## ZrSe2 (single layer): the strain along the line at right angles to a shortest lattice vector under uniaxial stress that gives a chosen minimum optical phonon frequency

Search over strain along the line at right angles to a shortest lattice vector under uniaxial stress for ZrSe2 (single layer). Target minimum optical phonon frequency: 111.2 cm⁻¹ within 0.6 cm⁻¹. Each run is a PET-MAD-S 1.6+D3(BJ) calculation in UPET 0.3.1. The available settings are 0, +1.5, +3 and +6 %. No others can be run.

First setting 0 %. The value comes out as 115.2 cm⁻¹. An extreme setting was used for the first run. The value it gave was too high. The search can only move one way from there. +1.5 % came next. It gave 113.0 cm⁻¹.

Drawing a straight line through the two latest runs points to about +2.7 %. So the next run is at +3 %, which gives 110.0 cm⁻¹. The target 111.2 cm⁻¹ lies between the results for +1.5 % and +3 %. These two are neighbours among the available settings. Both results are outside the tolerance. The closest is +3 %, at 110.0 cm⁻¹. Linear interpolation puts the target at about +2.4 %.